At which biaxial strain in the (010) plane does the volume per atom of Cd3HgTe4 (Cm) equal 33.3 Å³, within 0.1 Å³? Calculations with Stillinger-Weber in LAMMPS 22 Jul 2025 settle it. The search is limited to -1.5, -1, -0.5 and 0 %. Runs cannot be made at any other setting.

At 0 %, the first calculation gives 33.9 Å³. The value so far is too high. It is known that stretching a crystal usually gives it more volume. The next setting is therefore −1 %. It gives 33.5 Å³. A straight line through the last two runs reaches the target at about −1.50 %. The nearest available setting is −1.5 %. It gives 33.3 Å³. This is within the tolerance. The search ends.